Matching a wanted mean nearest-neighbour distance within crystals of space group R-3m that contain nitrogen

This search looks among 15 crystals of space group R-3m that contain nitrogen for one whose mean nearest-neighbour distance is 2.3046 Å within 0.0200 Å, calculating candidates one by one with PBE in VASP.

Each candidate's mean atomic mass, already known, appears in the table below.

\begin{tabular}{lr}
\hline
candidate & mean atomic mass (u) \\
\hline
Pb2NCl & 116 \\
Zr4Ti2NbN7 & 47 \\
Ti7CN6 & 31 \\
Zr2Nb3N5 & 53 \\
Hf3TaN4 & 97 \\
ZrWN2 & 76 \\
Mo3N2 & 63 \\
ZnGeN2 & 42 \\
Zr3Sn3N8 & 53 \\
VFeN2 & 34 \\
TaNb3C2N2 & 64 \\
Zr2Hf2C3N & 74 \\
LaYN2 & 64 \\
Sc5In2N7 & 39 \\
Al2Ga5N7 & 36 \\
\hline
\end{tabular}

The choice of candidates was guided by earlier results for crystals of space group R-3m that contain nitrogen, in which a higher mean atomic mass mostly came with a larger mean nearest-neighbour distance. For the first candidate, Al2Ga5N7, the calculation gives 2.1015 Å. To raise the result, we choose a crystal with a higher mean atomic mass, Mo3N2 at 63 u, which gives 2.1557 Å. The result is below the target, so Zr2Hf2C3N, with a higher mean atomic mass of 74 u, is calculated next and gives 2.3085 Å. Since this result lies within the tolerance, the crystal is the one sought, and no further candidates were needed.